# Target density of states near the Fermi level for TaN (WC type): search over share of N replaced by C

At which share of N replaced by C does the density of states near the Fermi level of TaN (WC type) reach 0.616 states/eV per atom, within 0.030 states/eV per atom? Calculations with r2SCAN in VASP answer this. Each run must use one of the following settings: 0, 33.3, 66.7 and 100 %.

The first run, at 0 %, gives 0.040 states/eV per atom.

Result of the first run, at the edge of the range: too low. The search therefore moves to the only side left and runs 33.3 %, obtaining 0.420 states/eV per atom.

The last step moved toward the target without reaching it. At 100 %, further on, the result is 0.724 states/eV per atom.

From a straight line through the last two results, the target lies near 76 %. At 66.7 %, the closest available setting, the result is 0.604 states/eV per atom.

This is within the tolerance, so the search ends.